Which of the crystals of three elements has the wanted effective electron mass

Question: which of 17 crystals of three elements has an effective electron mass of 0.312 mₑ, within 0.030 mₑ? Effective electron mass was calculated one candidate at a time with GLLB-SC in GPAW. The structures had been relaxed with HSE06 beforehand.

For reference, here is the band gap of every candidate, taken from earlier calculations:

```
candidate         structure  band gap (eV)
Hf2CN4                P-3m1          4.203
KTaO3      cubic perovskite          4.459
SiGeO4                  I-4          8.549
KTlO                   C2/m          2.910
Si3Ge3N8                 C2          4.883
CuScO2                 R-3m          4.374
GaAgO2                 R-3m          1.595
GaCuTe2               I-42d          0.949
Mg3BN3               P4/mmm          1.855
MgSiO3                  R-3         10.022
Si3Sn3N8               Imm2          3.174
MgGeSb2               I-42d          0.904
CaPb2O5                C2/c          1.744
Y2C3N6                 C2/m          4.975
GaCuO2                 R-3m          2.093
ScCuS2                 R-3m          2.872
ZnSiP2                P-4m2          1.574
```

In crystals of three elements, the band gap and effective electron mass have mostly moved together in earlier results: a larger band gap, a larger effective electron mass. That is used to pick the next candidate.

CuScO2 first: 0.742 mₑ. Too high. Moving to a smaller band gap, I ran MgGeSb2 (band gap 0.904 eV) and got 0.070 mₑ. Linear estimate from the last two points: band gap about 2.154 eV. Nearest candidate left: GaCuO2 at 2.093 eV. Result: 0.441 mₑ. Fitting a line through the last two results gives a band gap of roughly 1.680 eV. Of the remaining crystals, CaPb2O5 comes closest with 1.744 eV, and gives 0.303 mₑ. This crystal meets the target within the tolerance. Total: four runs.